This search looks for the biaxial strain in the (001) plane that brings the in-plane stress of ZrTiO4 (P2/c) to 6.089 GPa (tolerance 0.600 GPa). Calculations use PBEsol in VASP 6.6.1. The available settings are limited to -2.4, -1.2, +1.2 and +2.4 %, and the answer must be sought among these.

We started at -2.4 % and got -6.191 GPa. The value so far is too low. Since more stretching needs more tensile stress, the next run uses +1.2 %, which gives 3.119 GPa. From a straight line through the two latest results, the target should be near +2.3 %. At +2.4 %, the closest option, the result is 6.262 GPa. That matches 6.089 GPa within the tolerance. Search finished.